Among 8 crystals of space group P2/c, one with a Debye temperature of 379.8 K within 6.0 K is sought. Candidates are calculated one after another using PBEsol in the unnamed plane-wave code.

The table below lists the volume per atom of each candidate, taken from earlier calculations.

| candidate | volume per atom (Å³) |
|---|---|
| TaInO4 | 12.07 |
| ScNbO4 | 11.51 |
| NbBiO4 | 13.05 |
| MgWS4 | 20.00 |
| YNbO4 | 12.02 |
| ScTaO4 | 11.54 |
| LaNbO4 | 13.51 |
| NbTlO4 | 12.77 |

For crystals of space group P2/c, previous results show a lower Debye temperature in most cases where the volume per atom is larger. This relation directs the search. The search begins with ScNbO4, whose Debye temperature comes out as 542.6 K. As the result exceeds the target, the next candidate has a larger volume per atom. This is NbBiO4, at 13.05 Å³, which gives 378.9 K. This crystal is therefore the one sought, and the search ends.